We determine the pressure at which the lattice thermal conductivity at 300 K of LiCoO2 (R-3m) reaches 30.2 W/(m K) to within 0.5 W/(m K), using PBEsol calculations performed with VASP 6.6.1. The available runs are restricted to settings of 0, 1.5, 3 and 6 GPa.

A first calculation is made at 0 GPa, giving 27.8 W/(m K).

A result that is too low at the outermost setting leaves only one direction open. The subsequent run therefore used 1.5 GPa, for which the value was 30.4 W/(m K).

The value thus meets the target of 30.2 W/(m K) within the stated tolerance, and the search ends here after two runs.

An interpolation between the calculated points places exactly 30.2 W/(m K) at about 1.38 GPa.